Here the aim is to adjust the biaxial strain in the (0001) plane until the mean nearest-neighbour distance of Al2O3 (R-3c) comes within 0.001 Å of 1.856 Å. Each run is a calculation with PBEsol in VASP. Only the settings -0.5, 0, +0.5 and +1 % are available for the calculations.

To begin with, we try 0 %, and the result is 1.862 Å. The current value is too high. From physics we expect the following: stretching a crystal usually moves its atoms apart. Following this, we continue with −0.5 % and obtain 1.856 Å. This lies within the tolerance, and we stop the search at this point.